## Searching crystals that contain tin for a wanted Debye temperature

I want to find which of 10 crystals that contain tin has a Debye temperature of 439.39 K, within 10.00 K. I calculate the Debye temperature for one candidate at a time with PET-OMat-S in UPET. From earlier calculations I already have the volume per atom of each candidate:

```
candidate	structure	volume per atom (Å³)
Al2SnPbO6	Fm-3m	10.86
GeSn3C2	P6_3mc	20.28
MnSnS2	C2/m	20.91
CuAuSn2	Imm2	21.71
RbSnBr3	cubic perovskite	40.59
Ni2Cu3AgSn2	Pmm2	14.68
Cd2Cu3AgSn2Se8	C2	26.17
SnPb3TeSe2S	Pmmm	30.03
TiVCo4Sn2	P4/mmm	13.85
Sn3SeS2	P-3m1	25.90
```

Among crystals that contain tin, a larger volume per atom has mostly gone with a lower Debye temperature in earlier results, so I let that guide the choice.

I started with CuAuSn2 and got 204.50 K. The result is below the target, so I picked Al2SnPbO6, with a smaller volume per atom of 10.86 Å³. Result: 488.27 K. The linear estimate from the last two results is a volume per atom of about 12.73 Å³. The closest remaining candidate is TiVCo4Sn2, at 13.85 Å³, which gives 442.31 K. Good enough: this crystal meets the target, and it took three runs.